## Tuning the change in volume per atom of CrW3O12 (Cm) through the pressure

The aim of this part of the work was to locate the pressure for which the change in volume per atom of CrW3O12 (Cm) equals −7.58 % within a tolerance of 0.30 %. The calculations were carried out with PBEsol in VASP 6.6.1. Since runs are possible only at 5, 10, 15 and 20 GPa, the answer is restricted to these values.

An initial calculation at 5 GPa yields −3.00 %. With the first run at the edge of the range giving too high a value, the search could continue in one direction only, and the run at 10 GPa then gave −5.45 %. From a linear estimate through the previous two runs, the target should lie at about 14.3 GPa. The closest setting that can be used is 15 GPa, and it gives −7.62 %. The result is thus within the tolerance, and the search concluded after three runs in total.